We require the biaxial strain in the (001) plane that brings the volume per atom of Sr2Ti2Sb2OF2 (I4/mmm) to 20.27 Å³ (tolerance 0.02 Å³). Runs were made with SevenNet at the SevenNet-0 level. For this study, calculations are possible at -1, 0, +1 and +2 % and at no other setting.

At +1 % the result is 20.13 Å³.

With the current result too low, the search moves to +2 %, because stretching a crystal usually gives it more volume. The new value is 20.26 Å³.

The result is within tolerance of the target of 20.27 Å³, and the search closes here.